### ScInN2 (P4/mmm): density as controlled by strain along [001] under uniaxial stress

The question addressed here is what strain along [001] under uniaxial stress gives ScInN2 (P4/mmm) a density of 6.240 g/cm³, to within 0.004 g/cm³. Each step is a calculation with optB88-vdW, carried out in SIESTA 5.4.2. The available settings are limited to -1.5, -0.75, 0, +0.75 and +1.5 %.

Starting at 0 %, the value obtained is 6.282 g/cm³. The current value is too high, and stretching a crystal usually lowers its density. The search therefore continued with +1.5 %, which produced 6.239 g/cm³.

That lies close enough to 6.240 g/cm³, and the search stops after two runs. By interpolation, the value of exactly 6.240 g/cm³ corresponds to roughly +1.465 %.